Ti5Nb2N7 (C2/m): biaxial strain in the (010) plane required for a given volume per atom

Objective: a volume per atom of 10.036 Å³ ± 0.010 Å³ for Ti5Nb2N7 (C2/m), reached by adjusting the biaxial strain in the (010) plane. Method: PET-OMat-S, run in UPET. Only 0, +0.75, +1.5 and +2.25 % are available as settings for the runs.

The first run, at +1.5 %, gives 10.217 Å³. Status: the value is too high. It is known that stretching a crystal usually gives it more volume. Setting +0.75 % lies on the side this indicates, and its result is 10.123 Å³. By a linear estimate the target lies at about +0.06 %. The nearest setting, 0 %, is run next and gives 10.030 Å³. This agrees with the target within tolerance, which ends the search.

The table below lists all runs described above, in the order in which they were made.

```
strain (%)  volume per atom (Å³)
1.5                       10.217
0.75                      10.123
0                         10.030
```